## Adjustment of biaxial strain in the (0001) plane to reach a chosen minimum direct gap for Si (P6_3/mmc)

At which biaxial strain in the (0001) plane the minimum direct gap of Si (P6_3/mmc) reaches 1.761 eV, within 0.040 eV, is determined below by a series of HSE06 calculations in VASP 6.6.1. The crystal structures had been relaxed beforehand with PBEsol. The available runs are restricted to the settings 0, +1.5, +3 and +4.5 %.

A first calculation at +4.5 % gives 0.860 eV. Because the initial run was made at the extreme setting and its value was too low, the search could continue in one direction only. At +3 % the value is 1.167 eV. A straight line through the last two runs reaches the target at about +0.1 %. The nearest available setting is 0 %, which gives 1.748 eV. The result agrees with the target of 1.761 eV within the tolerance, so no further run is needed.